### Looking among crystals of space group F-43m for one with the wanted band gap

The question here is which of 16 crystals of space group F-43m has a band gap of 4.074 eV, within 0.200 eV. The band gap is calculated with SCAN in VASP 6.6.1, one candidate at a time. Here is the formation energy of each candidate, as known from earlier calculations:

```json
[
  {"candidate": "SiGeO4", "formation energy (eV/atom)": -2.3484},
  {"candidate": "Mg4SiPbO8", "formation energy (eV/atom)": -2.5895},
  {"candidate": "AgAu2Sn", "formation energy (eV/atom)": 0.0081},
  {"candidate": "SnSiO4", "formation energy (eV/atom)": -2.1699},
  {"candidate": "BaLaTiAlO6", "formation energy (eV/atom)": -3.5558},
  {"candidate": "BaSrTiNbO6", "formation energy (eV/atom)": -3.3057},
  {"candidate": "ZnGa4CdO8", "formation energy (eV/atom)": -1.9385},
  {"candidate": "AgPd2Sn", "formation energy (eV/atom)": -0.2553},
  {"candidate": "Ni2AgSn", "formation energy (eV/atom)": 0.1585},
  {"candidate": "LaTiAlGeO6", "formation energy (eV/atom)": -2.9774},
  {"candidate": "KGaIn2", "formation energy (eV/atom)": -0.0418},
  {"candidate": "ZrSiO4", "formation energy (eV/atom)": -3.2748},
  {"candidate": "BaSrZrHfO6", "formation energy (eV/atom)": -3.7058},
  {"candidate": "KAl2Ga", "formation energy (eV/atom)": 0.3043},
  {"candidate": "Co2AgSn", "formation energy (eV/atom)": 0.3420},
  {"candidate": "Mg4SiGeO8", "formation energy (eV/atom)": -2.8807}
]
```

For crystals of space group F-43m, earlier results suggest that the formation energy and the band gap mostly move in opposite directions: a higher formation energy tends to mean a smaller band gap. I chose the candidates with this in mind.

First came BaLaTiAlO6. Its band gap came out at 3.228 eV.

Too low, so the search moved to a lower formation energy. The next candidate, BaSrZrHfO6 with -3.7058 eV/atom, gave 3.970 eV.

That matches the target of 4.074 eV within the tolerance, so this is the crystal I was looking for. It took two runs to find it.